### A search over pressure for a target volume per atom in Cs2TiBr3Cl3 (R3m)

At which pressure does Cs2TiBr3Cl3 (R3m) reach a volume per atom of 31.6 Å³, within 0.3 Å³? We determine this by PBEsol calculations with the unnamed code. Keep in mind that calculations are possible at 0, 1.5, 3 and 4.5 GPa and at no other settings.

The first run, at 1.5 GPa, gives 28.7 Å³. Known from physics: pressure lowers the volume per atom. With the current value too low, the search moves to 0 GPa and obtains 31.6 Å³. Since this value is within the tolerance, we stop here, after two runs.